We want the volume per atom of Al2GaIn3N6 (Cm) to come to 12.960 Å³, within 0.040 Å³, and ask which biaxial strain in the (001) plane achieves this. The answer comes from MACE-MPA-0 calculations in MACE 0.3.16. The choice is restricted to -2.4, -1.2, 0, +1.2 and +2.4 %, since these are the only settings at which a run can be made.

Starting at 0 %, we find 13.326 Å³.

So far the value is too high. Physics gives a clear hint here: stretching a crystal usually gives it more volume. Following that hint, we move to −1.2 % and obtain 13.128 Å³.

The last two points, joined by a straight line, reach the target at about −2.2 %. At −2.4 %, the nearest setting, the result is 12.932 Å³.

The search is finished, since this value is close enough to 12.960 Å³. It took three runs.